A formation energy of -0.64 eV/atom, within 0.02 eV/atom, is to be found among 12 crystals of space group C2 that contain sulfur. Calculations with r2SCAN+D3(BJ)-ATM in the unnamed code are carried out for one candidate at a time. The table below lists the known mean atomic mass of each candidate.

```
candidate     mean atomic mass (u)
In2Cu2SeS3                      66
Li3AlGa2S6                      32
Ga4Cu2P2Se3S                    61
Ga2Cu2Se3S                      67
Ga2Cu2SeS3                      55
In2Au2SeS3                     100
Ga4Cu2P2SeS3                    54
Bi4S3O3                         98
P4S3O3                          27
Li2In2SeS3                      52
As4S3O3                         44
In2Ag2SeS3                      78
```

For crystals of space group C2 that contain sulfur, a higher mean atomic mass has mostly been found to go with a higher formation energy in earlier results, and the choice of the next candidate is guided accordingly. A value of -0.71 eV/atom results for Ga2Cu2SeS3, the first candidate. The value is too low. The next candidate is therefore In2Cu2SeS3, whose mean atomic mass is higher, at 66 u, and for which -0.65 eV/atom is obtained. Since this value lies within the tolerance, the crystal is identified as the one that was sought, two runs having been made in all.